A density of 4.847 g/cm³ is wanted, within 0.090 g/cm³. The candidates are 13 crystals that contain tellurium. Each is calculated in turn, with vdW-DF3-opt1 in Quantum ESPRESSO.

The candidates are listed below, with their known mean atomic mass.

```
candidate,mean atomic mass (u)
InGeTe3 (P-31m),114
Al2TeSeS (Cc),59
Pb2TeSe (Pmn2_1),155
ZnTe (wurtzite),96
GeSb2Te4 (I-4m2),118
Ga2TeSeS (Cc),76
SiTe2 (Ibam),94
Ge2Sb2Te5 (P-3m1),114
Zr2TeSeS2 (Pm),76
MgTe (NiAs type),76
BiTeI (P3m1),154
Sn2TeSe (Pmn2_1),111
LiAlTe2 (P3m1),72
```

Earlier results are available for crystals that contain tellurium. They show that those with a higher mean atomic mass mostly have a higher density, and the candidates are chosen accordingly.

The first candidate is ZnTe. Its density comes out as 5.686 g/cm³. This is too high. So a crystal with a lower mean atomic mass is taken next: Ga2TeSeS, with 76 u. It gives 4.735 g/cm³. Too low a value is found. Next comes SiTe2, whose mean atomic mass is higher, at 94 u. The result is 4.774 g/cm³. This crystal is accordingly the one looked for, and no further crystals are examined.